Setting the biaxial strain in the (001) plane to reach a target mean nearest-neighbour distance in AlBN2 (Pm)

This section finds the biaxial strain in the (001) plane that gives AlBN2 (Pm) a mean nearest-neighbour distance of 1.531 Å, within 0.001 Å. All runs used rev-vdW-DF2 as implemented in VASP. Only -1.2, 0, +1.2 and +2.4 % are available as settings for the runs.

Starting at 0 %, we obtain 1.536 Å. The current result is too high. Because stretching a crystal usually moves its atoms apart, the search moved to −1.2 %, which gave 1.531 Å. The target was 1.531 Å, and this result is within the tolerance. The search ended after two runs.